The aim is to find, among 12 crystals that contain aluminium, one with a minimum direct gap of 4.378 eV, to within 0.200 eV. The minimum direct gap is calculated with HSE06 in VASP 6.6.1, one candidate at a time. The geometries used were relaxed with PBEsol in advance.

Listed below is the mean atomic mass of each candidate, known beforehand.

```
candidate,structure,mean atomic mass (u)
LiAlS2,P3m1,25
Al4BSb5,Imm2,73
AlGaSbAs,Pmm2,73
Al4SbP3,P-43m,40
YAl2InN4,P3m1,39
Al3GaSb3P,Cm,68
Mg2Sc2AlGaO8,Pm,26
AlGa2P3,P3m1,43
ScZn2Al3O8,R-3m,27
Al2SiO5,Pnma,20
AlB2As3,P3m1,46
AlGa5Sb6,P3m1,92
```

For crystals that contain aluminium, earlier data link a higher mean atomic mass to a smaller minimum direct gap in most cases, and this steers the selection. The search starts with Al2SiO5, which gives 7.227 eV. Too high, so the search moves to a higher mean atomic mass and takes AlB2As3, with 46 u. The result is 0.835 eV. A straight line through the last two results puts the target at a mean atomic mass of about 32 u. Of those left, ScZn2Al3O8 comes nearest (27 u) and gives 5.463 eV. That is too high. The next candidate has a higher mean atomic mass: YAl2InN4 (39 u), which gives 2.430 eV. Search closed without a match. On the results so far and the rule guiding the search, the wanted crystal should have a mean atomic mass between 27 u and 39 u, but none of the untried candidates falls within that range. The nearest result was that of ScZn2Al3O8, at 5.463 eV.